Here is our question. At which strain along [111] under uniaxial stress does the density of CaIn (CsCl type) reach 4.37 g/cm³, within 0.01 g/cm³? We answer it with PW91 calculations in SIESTA. Keep in mind that only a few settings are available. They are -2, -1, 0, +1 and +2 %.

At -1 %, the first calculation yields 4.44 g/cm³. The current value is too high. Here the physics helps, since stretching a crystal usually lowers its density. The next setting is therefore 0 %. It gives 4.40 g/cm³. Let us use a straight line through the last two results. It suggests about +0.8 %. The closest setting we can run is +1 %. The result there is 4.37 g/cm³. We have hit the target within the tolerance. The search is over.